The search covers 10 crystals that contain oxygen, and ends when a candidate with a density of 2.4 g/cm³, within 0.2 g/cm³, is found. Each SevenNet-0 calculation is done in SevenNet.

The mean atomic mass of each candidate is already known and is listed below.

```
candidate   structure  mean atomic mass (u)
ScFeSb2O6         R3m                  44.0
Zr3SnO4F6       Fm-3m                  40.7
TiTaO4          I-4m2                  48.8
LuScAlInO6         R3                  45.8
SiGeO4          P-6m2                  27.5
AlPO4          P3_221                  20.3
Zr3HfO8         I-42m                  48.3
Zn4SiSnO8         I-4                  38.3
La4Bi2O3        P-6m2                 113.5
HfSiO4          P-3m1                  45.1
```

The choice is guided by earlier results for crystals that contain oxygen: in these, the density is mostly higher where the mean atomic mass is higher.

Starting with LuScAlInO6, the result is 5.9 g/cm³.

As the result is too high, the search moves to a lower mean atomic mass, choosing AlPO4 (20.3 u). This gives 2.5 g/cm³.

This is the crystal that matches 2.4 g/cm³, so the search finishes here.